The question is which pressure brings the mean nearest-neighbour distance of AlCo2CuO4 (C2/m) to 1.8881 Å within 0.0020 Å. It is answered by runs with PBE in GPAW 26.7.0. The available settings are limited to 0, 3, 6 and 12 GPa.

At 0 GPa, the first calculation gives 1.9035 Å.

So far the value is too high. It is known that pressure usually brings the atoms closer together. This points to 3 GPa as the next setting. The result is 1.8952 Å.

The linear estimate from the last two runs is about 5.6 GPa. The next run uses the nearest available setting, 6 GPa, and gives 1.8874 Å.

This matches the target of 1.8881 Å within the tolerance. The search stops here.